The aim here is to find the biaxial strain in the (001) plane at which the volume per atom of Cs2ZrI6 (Fm-3m) reaches 42.58 Å³ within 0.07 Å³, using PET-OMAD-S calculations in UPET. Runs are available at -1.6, -0.8, 0, +0.8 and +1.6 % and at no other settings, which means the setting in question can only be one of these.

The search begins at 0 %, where the result is 42.27 Å³. It is known that stretching a crystal usually gives it more volume. With the current value too low, this pointed the search toward +0.8 %, and the run there gave 42.62 Å³. That is close enough to 42.58 Å³ to fall within the tolerance, and no further runs were needed. Between the runs, a value of exactly 42.58 Å³ would correspond to about +0.709 %.